### Ge (Pm-3m): the share of Ge replaced by As needed for a target bulk modulus

Calculations with PBE in VASP determine at which share of Ge replaced by As the bulk modulus of Ge (Pm-3m) reaches 73.39 GPa, to within 0.50 GPa. Only the settings 0, 50, 75 and 100 % can be computed.

At 75 %, the first run yields 74.41 GPa. The value lies above the target. With one point the direction is unknown, so a second run follows at 50 %, giving 73.11 GPa. This matches the target within the tolerance. The search ends here, after two runs. By interpolation, the setting for exactly 73.39 GPa is about 55.4 %.